The question addressed here is which strain along [010] under uniaxial stress brings the mean nearest-neighbour distance of MgSn2O3 (P2_1/m) to 2.085 Å, to within 0.001 Å, and it is answered by a series of PBE+D3(BJ) calculations with VASP 6.6.1. Runs are available at -1.2, 0, +1.2 and +2.4 % and at no other setting.

The search opens with a run at +2.4 %, which gives 2.080 Å.
With the first run placed at the outermost setting and its result below the target, every remaining candidate lies on one side. The next step is 0 %, and it gives 2.090 Å.
The linear estimate from the last two runs places the target at roughly +1.2 %, so the next run is made at +1.2 %, the nearest setting available. It gives 2.085 Å.
With this value inside the tolerance, the search is complete after three runs.